# A search among crystals that contain rubidium for a wanted formation energy

Among 9 crystals that contain rubidium, which one has a formation energy of -2.694 eV/atom, within 0.080 eV/atom? To answer this, we calculate the formation energy with MACE-MPA-0 in MACE 0.3.16, one candidate after another. Earlier calculations give the mean nearest-neighbour distance for every candidate. The following table lists them.

| candidate | structure | mean nearest-neighbour distance (Å) |
|---|---|---|
| Rb2LiLuCl6 | R-3m | 2.77 |
| RbK3Pd6Te8 | C2 | 2.91 |
| RbK3Sn2I12 | P1 | 3.08 |
| Rb4ZrSe4 | P-43m | 2.99 |
| RbLiTa2O6 | R32 | 2.13 |
| Rb2Na | P-3m1 | 4.37 |
| RbCa4AsO3 | P-6m2 | 2.40 |
| RbYTiO4 | I4mm | 2.17 |
| RbPbBr3 | cubic perovskite | 3.24 |

Among crystals that contain rubidium, a larger mean nearest-neighbour distance mostly goes with a higher formation energy. We use this to guide the search. First, RbPbBr3 is calculated. Its formation energy is -1.397 eV/atom. The result lies above the target. We therefore turn to a crystal with a smaller mean nearest-neighbour distance: RbCa4AsO3, at 2.40 Å. Its value is -1.969 eV/atom. Too high. We move to a smaller mean nearest-neighbour distance and select RbLiTa2O6, with 2.13 Å. There the value is -2.715 eV/atom. This crystal meets the requirement, and the search ends.